**Tuning the mean nearest-neighbour distance of MgAlInO4 (R3m) through the share of In replaced by Sc**

The aim here is to find the share of In replaced by Sc at which MgAlInO4 (R3m) has a mean nearest-neighbour distance of 1.945 Å, to within 0.001 Å, using SevenNet-0 in SevenNet. Runs can be carried out at 0, 33.3, 66.7 and 100 % but not in between or beyond these settings.

The search begins at 0 %, with a result of 1.963 Å. Next came 33.3 %, which gave 1.956 Å. It was chosen because the first run, made at the outermost setting, had produced a value that was too high, leaving only the settings on one side.

A straight line through the last two runs reaches the target at about 86 %. The nearest available setting is 100 %, which gives 1.945 Å. Since this lies within the tolerance, no further runs are needed.